Finding the biaxial strain in the (010) plane that gives SnSiO4 (Cmmm) a wanted maximum zone-centre phonon frequency without LO shift

At which biaxial strain in the (010) plane does the maximum zone-centre phonon frequency without LO shift of SnSiO4 (Cmmm) reach 806.81 cm⁻¹, within 1.00 cm⁻¹? To answer this, calculations with PBEsol in VASP 6.6.1 are run at several settings. The settings available for the runs are limited to 0, +0.5, +1 and +1.5 %.

The first run, at 0 %, gives 826.33 cm⁻¹. An extreme setting was used for the first run, and the value it produced is too high. This leaves settings on one side only, and the natural next step is +0.5 %. That run gives 815.58 cm⁻¹.

If the last two results are joined by a straight line, the target falls at about +0.91 %. The closest setting on offer is +1 %, which gives 806.87 cm⁻¹. This meets the target of 806.81 cm⁻¹ within the tolerance, and so the search is finished.